### Finding the biaxial strain in the (001) plane that gives Ba2CaMoO6 (Fm-3m) a target in-plane stress

We want to find the biaxial strain in the (001) plane at which Ba2CaMoO6 (Fm-3m) has an in-plane stress of -3.65 GPa, to within 0.70 GPa, using PET-OMat-S in UPET. The calculations can only be carried out at -3, -1.5, +1.5 and +3 %, so the answer has to come from among these settings.

A first run at -3 % comes out at -8.32 GPa. Our current value is too low. Physics points the way here: more stretching needs more tensile stress. Following that, we moved to -1.5 % and obtained -3.80 GPa. The result is within the tolerance, which completes the search after two runs.